The task is to find the biaxial strain in the (0001) plane that brings the volume per atom of ZrHf2S6 (R-3) to 21.86 Å³ within 0.04 Å³. I use PBE+D3(BJ) in VASP 6.6.1 for each run. Only the following settings can be computed: 0, +0.75, +1.5 and +2.25 %.

I start at 0 %, which gives 21.60 Å³. +0.75 % is the next setting I try, because the value is too low and stretching a crystal usually gives it more volume. It yields 21.86 Å³. With this I have met the target of 21.86 Å³ after two runs.